### Tuning the volume per atom of ZnSnO3 (R3m) by biaxial strain in the (0001) plane

This search looks for the biaxial strain in the (0001) plane at which ZnSnO3 (R3m) has a volume per atom of 11.901 Å³, within 0.020 Å³. Each run uses PET-MAD-S 1.6+D3(BJ) in UPET. Runs are available only at -1.2, 0, +1.2 and +2.4 %.

The first run, at +1.2 %, gives 11.773 Å³.

The last result was too low. The next setting was chosen on the side indicated by a known effect. That effect is that stretching a crystal usually gives it more volume. With +2.4 %, the value is 11.907 Å³.

The target of 11.901 Å³ is reached within the tolerance. The search ends here after two runs.